Maximum zone-centre phonon frequency without LO shift screening of crystals of three elements against a target value

This section searches 10 crystals of three elements for one with a maximum zone-centre phonon frequency without LO shift of 216 cm⁻¹ within 30 cm⁻¹. Each candidate's maximum zone-centre phonon frequency without LO shift is calculated in turn with PBE, using Quantum ESPRESSO.

Earlier calculations give the following values of mean nearest-neighbour distance for the candidates.

| candidate | mean nearest-neighbour distance (Å) |
|---|---|
| Cs2PtBr6 (Fm-3m) | 2.8209 |
| ZnCdTe2 (P3m1) | 2.7312 |
| Cs3BrCl2 (Immm) | 3.5404 |
| SiGeO4 (F-43m) | 1.6359 |
| ScPtSb (half-Heusler) | 2.7656 |
| SrHCl (P4/nmm) | 2.6981 |
| VPO4 (I-4) | 1.6086 |
| MgNi3Si (Pm-3m) | 2.2888 |
| Al2PN (R3m) | 2.0604 |
| Zn2SeS (P3m1) | 2.3879 |

Previous results show a tendency, within crystals of three elements, for a larger mean nearest-neighbour distance to go with a lower maximum zone-centre phonon frequency without LO shift. This informs the order in which candidates are examined.

The search starts with Al2PN, which gives 628 cm⁻¹.

Since the result is above the target, SrHCl is chosen next for its larger mean nearest-neighbour distance of 2.6981 Å. Its result is 928 cm⁻¹.

Contrary to expectation, SrHCl takes the value further from the target, which shows that the mean nearest-neighbour distance does not determine everything. The search goes on. With the value above the target, a candidate with a larger mean nearest-neighbour distance is needed, and Cs3BrCl2 (3.5404 Å) gives 106 cm⁻¹.

The result lies below the target. The next choice, Cs2PtBr6, has a smaller mean nearest-neighbour distance of 2.8209 Å and gives 218 cm⁻¹.

With this the search is complete after four runs: this is the crystal required.